The aim is to find the biaxial strain in the (001) plane that brings the density of W3MoS8 (Imm2) to 7.287 g/cm³, with a tolerance of 0.020 g/cm³. Runs were done with PBE+D3(BJ) in VASP 6.6.1. Only a fixed set of settings can be used for the runs, namely -1.6, -0.8, 0, +0.8 and +1.6 %.

A first calculation was made at 0 %, giving 7.198 g/cm³. The value so far is too low. Since stretching a crystal usually lowers its density, the next run uses −0.8 %, which gives 7.299 g/cm³. This falls within the tolerance, so the search is complete after two runs.